**The pressure at which Ni3Sn4 (C2/m) reaches the volume per atom I was after**

My question here is simple: what pressure brings the volume per atom of Ni3Sn4 (C2/m) to 16.51 Å³, give or take 0.10 Å³? To find out, I ran r2SCAN calculations in the unnamed plane-wave code. The settings available to me were limited to 0, 5, 10, 15 and 20 GPa.

I started at 0 GPa and got 17.73 Å³. So far the value was too high. It is well established that pressure lowers the volume per atom, so the next setting to try was 5 GPa, and it gave 17.03 Å³. By a straight line through the last two points, the target should lie around 8.7 GPa. At 10 GPa, the nearest setting, the result is 16.47 Å³. Since this is within the tolerance, there was no need for another run.

Here is the full record of those runs, in the order they were made.

\begin{tabular}{lr}
\hline
pressure (GPa) & volume per atom (Å³) \\
\hline
0 & 17.73 \\
5 & 17.03 \\
10 & 16.47 \\
\hline
\end{tabular}